**Identifying a crystal with the required band gap among crystals that contain oxygen**

Among 12 crystals that contain oxygen, which one has a band gap of 3.42 eV, to within 0.20 eV? Candidates are calculated one after the other with PBE+D3(BJ) in VASP. The mean atomic mass is already known for each candidate and is listed in the following table.

```
candidate	mean atomic mass (u)
Sn2SeO (R-3m)	83.1
H4CO (P2_12_12_1)	5.3
Ba7Ti8O24 (P1)	44.3
SiO2 (C2/m)	20.0
H18C8N4O5 (C2)	7.2
MgO (P6_3/mmc)	20.2
H22CO11 (P1)	6.2
BaO (rock salt)	76.7
H3OF (P1)	7.6
Ba16O (Amm2)	130.2
AsPH8C4S2O (P-1)	14.2
SiO2 (P4_12_12)	20.0
```

For crystals that contain oxygen, previous results indicate that the band gap is mostly smaller where the mean atomic mass is higher. The next candidate is chosen on this basis. For SiO2 (C2/m), the first crystal considered, the calculation gives 6.13 eV. This is too high, so a crystal with a higher mean atomic mass is chosen next: BaO, with a mean atomic mass of 76.7 u. It gives 2.04 eV. Fitting a straight line to the last two points gives a mean atomic mass of roughly 57.6 u for the target. Among the candidates left, Ba7Ti8O24, with 44.3 u, is closest. Its result is 0.00 eV. The calculation for Ba7Ti8O24 moves the result away from the target. Since this contradicts the rule of thumb, the mean atomic mass cannot be the only relevant factor. The search proceeds with the remaining candidates. Being below the target, this result points to a crystal with a lower mean atomic mass. MgO, whose mean atomic mass is 20.2 u, gives 3.44 eV. This crystal meets the criterion, and no further candidates need to be examined.